We are looking for a crystal among 12 crystals that contain zirconium whose effective electron mass is 0.16 mₑ, give or take 0.03 mₑ. Each candidate is calculated separately with vdW-DF-cx in SIESTA 5.4.2. We start from the band gap of each candidate, which earlier calculations provide. The table shows the values.

```
candidate,structure,band gap (eV)
ZrSiC2,P6_3mc,0.8
ZrHfPb2O6,I4mm,2.2
ZrHfCl8,P2,3.5
ZrS2,P4_2/nmc,0.7
Rb2Zr2Au2PN3,Fmm2,0.7
ZrTi3N4Cl4,Cmm2,0.8
ZrNCl,R-3m,1.7
ZrSnPb2O6,I4mm,2.4
ZrGeO4,P-4m2,0.8
Li4ZrTiO6,C2,2.9
LiZrAlPd,F-43m,0.8
ZrGe2SnO8,P-1,2.1
```

For crystals that contain zirconium, earlier results suggest that the band gap and the effective electron mass rise together: a larger band gap mostly means a larger effective electron mass. The choice of candidate follows this rule.

For ZrGeO4, the first crystal we try, the result is 0.24 mₑ. The value is above the target, so we go to a smaller band gap. ZrS2, with 0.7 eV, gives 0.16 mₑ. That matches the target within the tolerance, and the search ends with this crystal.